## A crystal with the wanted minimum direct gap among crystals that contain indium

Among 12 crystals that contain indium, I looked for one with a minimum direct gap of 1.38 eV, within 0.06 eV, calculating one at a time with r2SCAN in GPAW 26.7.0. For the geometries, I used structures relaxed with PBE. Each candidate's mean atomic mass was known in advance:

```
candidate    structure  mean atomic mass (u)
In2BrCl         P4/mmm                    86
AlInP2             R3m                    51
ScGaIn2O6        P-6m2                    44
AlGa2InO6           R3                    38
Zn4GaInO7     P6_3/mmc                    43
InP           wurtzite                    73
Ga3InN4          P-43m                    48
AlIn3Sb4          Pmm2                   107
Al2GaInN4        P-42m                    37
GaInBi2O6        P-6m2                    70
Ga4In4As3P5         P1                    70
Ba2InAgO4       P4/mmm                    70
```

Earlier results for crystals that contain indium show that those with a higher mean atomic mass mostly have a smaller minimum direct gap, so I used that to guide the choice.

Starting with GaInBi2O6, I got a minimum direct gap of 2.24 eV. Since the result was too high, I moved to a crystal with a higher mean atomic mass, AlIn3Sb4 (107 u), and got 0.24 eV. The last two results, joined by a straight line, point to a mean atomic mass of about 86 u. Among those left, In2BrCl is closest with 86 u. Its result was 1.44 eV. Since this is within the tolerance, this crystal is the answer, found after three runs.